## Locating a crystal with a specified density among crystals that contain niobium

Target: a density of 5.00 g/cm³, within 0.20 g/cm³, among 10 crystals that contain niobium. Candidates are calculated sequentially with r2SCAN in VASP.

For all candidates, the mean atomic mass is available in advance:

| candidate | structure | mean atomic mass (u) |
|---|---|---|
| Zr3NbGe2C2 | Cmm2 | 67.0 |
| Hf2NbFeO8 | Cmm2 | 52.8 |
| ZrTi2NbSi4 | Pmm2 | 49.0 |
| Ba2ScNbO6 | Fm-3m | 50.9 |
| Nb2N | CdI2 type | 66.6 |
| TaNbN2 | Amm2 | 75.5 |
| TaNbCo6 | P4/mmm | 78.4 |
| Zr2Ti3Nb | P-6m2 | 69.8 |
| TaNb3VN5 | Cm | 58.1 |
| HfNb2VC4 | R3m | 57.9 |

In earlier results for crystals that contain niobium, crystals whose mean atomic mass is higher mostly have a density that is higher as well. This trend steers the search.

1. We begin with TaNbCo6, which gives 11.15 g/cm³.
2. The result lies above the target. We therefore move to a lower mean atomic mass and try Hf2NbFeO8 (52.8 u), which gives 7.44 g/cm³.
3. Since the value is too high, ZrTi2NbSi4 is tried next because of its lower mean atomic mass of 49.0 u. Its result is 5.10 g/cm³.

The value is close enough to 5.00 g/cm³, so this is the crystal required.